Finding the biaxial strain in the (0001) plane at which Na2LiF3 (P-3m1) has a given minimum direct gap

The task is to find the biaxial strain in the (0001) plane at which Na2LiF3 (P-3m1) has a minimum direct gap of 10.976 eV. A deviation of 0.020 eV is allowed. Each run is a calculation with G0W0@PBE, done in VASP 6.6.1. The atomic positions and cells had already been relaxed with PBE. The runs can be done at -2, -1, 0, +1 and +2 %. No other settings are possible.

At +1 %, the first calculation gives 10.723 eV.

This is too low. One run does not show which way to go. So a second run is made at 0 %. It gives 10.839 eV.

By a linear estimate, the target is reached at about −1.2 %. We take −1 %, the nearest setting. The run gives 10.925 eV.

The last two runs define a straight line. On it, the target lies at roughly −1.6 %. The closest setting we can use is −2 %, which gives 10.988 eV.

This value is close enough to the target of 10.976 eV. The search stops here.